**The in-plane stress of Y2HSe2I (Pmm2) as a function of the biaxial strain in the (010) plane**

At which biaxial strain in the (010) plane does the in-plane stress of Y2HSe2I (Pmm2) come to −1.8 GPa, within 0.3 GPa? This question is answered here with PBEsol calculations in Quantum ESPRESSO. Only the settings -3, -1.5, +1.5 and +3 % were available for the runs.

Starting at +3 %, the calculation returns 2.4 GPa.

Physics gives a clear hint here: more stretching needs more tensile stress. With the value too high, the next setting to try was −1.5 %, and it produced −1.6 GPa. This meets the target of −1.8 GPa within the tolerance, which brought the search to an end.